# Tuning the mean nearest-neighbour distance of LiLaCdP2 (Pmmm) through the pressure

The goal is to find the pressure at which the mean nearest-neighbour distance of LiLaCdP2 (Pmmm) comes to 2.58 Å, give or take 0.01 Å. The tool for this is PBEsol, run in VASP 6.6.1. Runs were possible at a fixed set of values, namely 0, 2.5, 5 and 10 GPa.

At 10 GPa, the first calculation yields 2.54 Å. The value stands too low at this point. Because pressure usually brings the atoms closer together, the right move is clear. The search goes to 2.5 GPa. There it finds 2.60 Å. Following a straight line through the last two points leads to about 5.0 GPa. The nearest setting on offer is 5 GPa, and it yields 2.58 Å. That does it. The run at 5 GPa gives 2.58 Å, and the target is reached after three runs.